**The linear thermal expansion coefficient at 300 K as a selection criterion for crystals of three elements**

Target: a linear thermal expansion coefficient at 300 K of 5.0 ×10⁻⁶/K, within 0.4 ×10⁻⁶/K, among 12 crystals of three elements. Method: PET-OMAD-S in UPET 0.3.1, one candidate per run.

Earlier calculations give the shear modulus for every candidate, as the following table shows.

| candidate | structure | shear modulus (GPa) |
|---|---|---|
| LuHf2B6 | R-3m | 203.07 |
| Al4Sb3As | P-43m | 30.57 |
| AlIn2As3 | I-4m2 | 27.42 |
| TaNbW2 | F-43m | 67.29 |
| AlGaAu | half-Heusler | 19.63 |
| Mg8GeSn3 | Pm-3m | 25.09 |
| Zr3TaC4 | Pm-3m | 159.40 |
| AlCuPt2 | P4/mmm | 84.88 |
| WMoC2 | P-3m1 | 249.46 |
| ScHf3N4 | Pm-3m | 168.09 |
| AlRu2W | Heusler | 59.03 |
| LiZnCu2 | Heusler | 22.86 |

A guide for the search comes from earlier results for crystals of three elements. Within this group, a higher shear modulus mostly goes with a smaller linear thermal expansion coefficient at 300 K.

1. AlIn2As3 is calculated first, and its linear thermal expansion coefficient at 300 K is 6.2 ×10⁻⁶/K.
2. The result lies above the target, which points to a higher shear modulus. The next candidate is AlRu2W, with 59.03 GPa, and it gives 8.3 ×10⁻⁶/K.
3. With AlRu2W the value moved away from the target, contrary to the rule of thumb. The shear modulus evidently does not decide everything, and the search goes on. Because the last result exceeds the target, AlCuPt2 is taken next for its higher shear modulus of 84.88 GPa. Its result is 9.8 ×10⁻⁶/K.
4. This runs against the rule of thumb: the result for AlCuPt2 lies further from the target. The shear modulus is therefore not the only thing that matters, and the search proceeds. Because the last result exceeds the target, Zr3TaC4 is taken next for its higher shear modulus of 159.40 GPa. Its result is 6.5 ×10⁻⁶/K.
5. Joining the last two results by a straight line gives a shear modulus of roughly 193.27 GPa for the target. The nearest candidate left is LuHf2B6 (203.07 GPa), and it gives 5.8 ×10⁻⁶/K.
6. The value is too high. We move to a higher shear modulus and take WMoC2 (249.46 GPa), which gives 5.2 ×10⁻⁶/K.

With this the search is complete. This crystal meets the target of 5.0 ×10⁻⁶/K within the tolerance.